# Finding the share of Nb replaced by Zr that gives Nb2W2Mo (Cm) a chosen density of states near the Fermi level

The question is which share of Nb replaced by Zr brings the density of states near the Fermi level of Nb2W2Mo (Cm) to 0.699 states/eV per atom, within 0.007 states/eV per atom. Calculations with TPSS in VASP answer it. Before these calculations, each structure was relaxed with r2SCAN. The available settings are 0, 10, 16.67 and 25 %. No others can be run.

The first run, at 0 %, gives 0.554 states/eV per atom. The first setting lay at the edge of the range. The resulting value was too low. The search could only continue in one direction. It continued with 16.67 %. The value there is 0.659 states/eV per atom. A straight line through the last two results points to roughly 23.0 %. The next run uses 25 %, the nearest setting. It yields 0.699 states/eV per atom. The result lies within the tolerance. No further runs are needed.